The search runs over 10 crystals that contain potassium. The target minimum direct gap is 6.8 eV, within 0.1 eV. One candidate at a time gets an MS2 calculation in VASP. One point on the geometry. The structures come from an earlier relaxation with r2SCAN.

One thing is known in advance: the mean atomic mass. This table gives it for each candidate.

```
candidate  structure  mean atomic mass (u)
K4CdP2          R-3m                  47.2
Rb2KAsF6       Fm-3m                  39.9
KSn2BiO6      P4/mmm                  58.1
K2Bi4S7         C2/c                  87.6
K2PtCl6        Fm-3m                  54.0
K2TeI6         Fm-3m                 107.5
K2As4S7         C2/c                  46.3
KBrO3            R3m                  33.4
KNaBeF4         P6_3                  21.0
KZr2BiO6      P4/mmm                  52.7
```

We can lean on earlier results for crystals that contain potassium. In those, the minimum direct gap is mostly smaller where the mean atomic mass is higher. So we pick candidates with that in mind.

The first candidate is K2TeI6. Its minimum direct gap comes out at 1.7 eV. Too low. We move to Rb2KAsF6, whose mean atomic mass is lower at 39.9 u. That gives 4.8 eV. The value is below the target. Next comes a crystal with a lower mean atomic mass: KNaBeF4, at 21.0 u. Its result is 6.8 eV. This is close enough to 6.8 eV. So this crystal is the one we wanted.